### Matching a target density of states near the Fermi level within a set of crystals of space group R-3m

Which of 8 crystals of space group R-3m has a density of states near the Fermi level of 0.075 states/eV per atom, within 0.010 states/eV per atom? The density of states near the Fermi level is calculated with PBE+U in VASP 6.6.1 for one candidate at a time. Geometry relaxation was done separately, with PBEsol.

Known mean atomic mass for all candidates:

| candidate | mean atomic mass (u) |
|---|---|
| Ti2CO | 30.94 |
| Cr2SeO | 49.74 |
| Fe2SeO | 51.66 |
| Mn2SeO | 51.21 |
| InCu3O2 | 56.24 |
| GaTlSe2 | 108.01 |
| InAg3O2 | 78.40 |
| Cd2SeO | 79.95 |

Among crystals of space group R-3m, a higher mean atomic mass mostly goes with a lower density of states near the Fermi level, according to earlier results. The search uses this.

Ti2CO is calculated first: 0.394 states/eV per atom.

Above target. InAg3O2, whose mean atomic mass is higher at 78.40 u, gives 0.142 states/eV per atom.

Too high. Next is Cd2SeO, with the higher mean atomic mass of 79.95 u, giving 0.158 states/eV per atom.

Cd2SeO moves the value away from the target. The rule of thumb fails here, and mean atomic mass is not the only factor. The search continues. A candidate with a higher mean atomic mass should bring the value down. The next one is GaTlSe2, whose mean atomic mass is 108.01 u, and it gives 0.085 states/eV per atom.

This is the crystal that was sought. The search ends.